Target: minimum direct gap of 4.533 eV for SiC (zinc blende), within 0.006 eV. Setting to vary: biaxial strain in the (111) plane. Calculations with PBE+D3(BJ) in VASP 6.6.1. Settings are limited to -1.5, -1, -0.5 and 0 %. Other values cannot be run.

Started at 0 %. Result: 4.549 eV.

The value from the first run was too high. That run was already at an end of the available settings. So the search moves to the one side left. Next is -0.5 %, with 4.520 eV.

Target 4.533 eV sits between -0.5 % and 0 %. No available setting in between. Neither result is within the tolerance. Closest: -0.5 %, 4.520 eV. Straight-line estimate for the target: about -0.28 %.